Among 12 films that contain germanium, we looked for a crystal whose surface energy came to 2.840 J/m², to within 0.090 J/m², running LDA in Quantum ESPRESSO 7.5 for one candidate at a time.

The table below gave the mean nearest-neighbour distance for every candidate, taken from earlier calculations.

```
candidate         crystal structure    film  mean nearest-neighbour distance (Å)
MnGe(001)                     P2_13   6.9 Å                                 2.37
Si2Ge2SnC(11-20)               P3m1   3.8 Å                                 2.11
BaZrGe2(100)                 Pmn2_1   5.8 Å                                 2.75
SiGeO4(100)                  Pmn2_1   6.9 Å                                 1.75
Pd2Pt4Ge3(010)                 Amm2  11.6 Å                                 2.46
Zn2GeS4(101)                  I-42m   9.3 Å                                 2.21
LaAlGe(110)                  I4_1md   4.5 Å                                 2.65
Ge3N4(0001)                  P6_3/m   4.6 Å                                 1.77
Pt2SiGe(100)                 Pmn2_1   5.4 Å                                 2.39
GePb(11-20)                    R-3m   3.4 Å                                 2.67
Si2GeN4(010)                 P2_1/m   7.4 Å                                 1.70
MnCrGe2(110)                Heusler   6.2 Å                                 2.48
```

We relied on a trend from earlier results for films that contain germanium: a larger mean nearest-neighbour distance mostly came with a lower surface energy. Our first calculation was for LaAlGe(110) and gave a surface energy of 1.167 J/m². Since the result was below the target, we moved to a smaller mean nearest-neighbour distance and took Ge3N4(0001) (1.77 Å), which gave 2.469 J/m². It was too low, so we went for a crystal with a smaller mean nearest-neighbour distance. That was Si2GeN4(010), at 1.70 Å, and it came out at 2.851 J/m². This was the crystal we wanted, so we stopped there.